This brief records a search for the pressure that brings the lattice parameter a of LaAgSeO (I4_1md) to 4.6501 Å, to within 0.0080 Å, using PBEsol as implemented in CP2K 2026.2. The runs were restricted to 0, 2, 4 and 6 GPa, and no other settings can be evaluated.

The first run, at 0 GPa, gives 4.7623 Å.

At this stage the result is too high. It is known that pressure usually shortens the lattice parameters. The search therefore moves to 2 GPa, where the value is 4.7002 Å.

A linear estimate from the last two results places the target near 3.6 GPa. At 4 GPa, the closest setting available, the value is 4.6485 Å.

This lies within the tolerance, and the search ends here.